### Which strain along [001] under uniaxial stress gives BaZrO3 (cubic perovskite) the wanted band gap

Runs with G0W0@PBEsol in VASP determine at which strain along [001] under uniaxial stress the band gap of BaZrO3 (cubic perovskite) equals 4.680 eV, within 0.007 eV. A relaxation with r2SCAN precedes these calculations and supplies the crystal structures. We can run calculations only at 0, +0.75, +1.5 and +2.25 %.

The search begins at 0 %, with a result of 4.730 eV. An extreme setting gives the first value, and that value is too high. The search therefore continues on the one remaining side with +0.75 %, which returns 4.694 eV. The result moves toward the target but falls short, so we continue to +1.5 % and obtain 4.661 eV. Both neighbouring settings, +0.75 % and +1.5 %, miss the tolerance, although their results lie on either side of the target of 4.680 eV. Of the two, +0.75 % is closer, with 4.694 eV. A linear estimate puts the target at about +1.07 %.